## The strain along [0001] under uniaxial stress at which RbC8 (P6/mmm) reaches a target volume per atom

Using LDA in VASP 6.6.1, we determine the strain along [0001] under uniaxial stress at which RbC8 (P6/mmm) attains a volume per atom of 12.898 Å³, to within 0.020 Å³. We compute this quantity only at -2, -1, 0, +1 and +2 %.

The first run, at +1 %, gives 13.027 Å³. So far the value is too high. The known trend that stretching a crystal usually gives it more volume points toward 0 %, and the run there produces 12.902 Å³. The result meets the tolerance, and no further runs are needed.